The task is to find the pressure at which the change in volume per atom of Cs2SnCl6 (Fm-3m) reaches -21.42 %, within 0.60 %, using PBEsol calculations in VASP. The available settings were limited to 1.5, 3, 4.5 and 6 GPa.

The first run, at 3 GPa, gives -14.47 %. A second run at 1.5 GPa is needed, because the value is too high and one point alone does not show the direction. It gives -9.15 %. From a linear estimate through the last two runs, the target lies near 5.0 GPa, so the next run is at 4.5 GPa, the closest setting available. It gives -18.14 %. Linear estimation from the last two runs gives about 5.6 GPa. At 6 GPa, the closest setting available, the result is -21.00 %. That result lies close enough to -21.42 %, so no further run is needed.